At what biaxial strain in the (0001) plane is the mean nearest-neighbour distance of CdZnS2 (P3m1) equal to 2.3949 Å, within 0.0009 Å? PBEsol calculations in VASP give the answer. Calculations can be done at 0, +1, +2 and +3 % and at no other setting.

The search starts at +3 %, with a result of 2.4067 Å. The current value is too high. It is known that stretching a crystal usually moves its atoms apart. This points to +2 %, and the run there gives 2.4006 Å. A linear estimate from the last two runs puts the target near +1.1 %. The closest setting, +1 %, gives 2.3946 Å. Close enough to the target. Search finished after three runs.